Calculations with PET-OMAD-S+D3(BJ) in UPET are used to identify which of 11 crystals of two elements has a maximum zone-centre phonon frequency without LO shift of 229.84 cm⁻¹, to within 30.00 cm⁻¹. They are done one candidate at a time.

The table below lists the volume per atom of every candidate, taken from earlier calculations.

| candidate | volume per atom (Å³) |
|---|---|
| WS2 (R3m) | 16.45 |
| CdSe (wurtzite) | 27.26 |
| MgC2 (C2/c) | 11.58 |
| SnSe2 (rutile) | 26.39 |
| NiO2 (P-3m1) | 9.75 |
| BaO (P6_3/mmc) | 23.76 |
| GeC (zinc blende) | 11.68 |
| AlAs (wurtzite) | 22.25 |
| GaAs (zinc blende) | 22.00 |
| SnC (zinc blende) | 15.61 |
| TiO2 (P3_221) | 19.33 |

Among crystals of two elements, a larger volume per atom has mostly been found together with a lower maximum zone-centre phonon frequency without LO shift in earlier results. The search makes use of this.

The search opens with BaO. Its maximum zone-centre phonon frequency without LO shift is 278.01 cm⁻¹.

This is too high, so a crystal with a larger volume per atom is chosen next: SnSe2, with a volume per atom of 26.39 Å³. It gives 213.68 cm⁻¹.

Since this is within the tolerance, this crystal is the one that was looked for.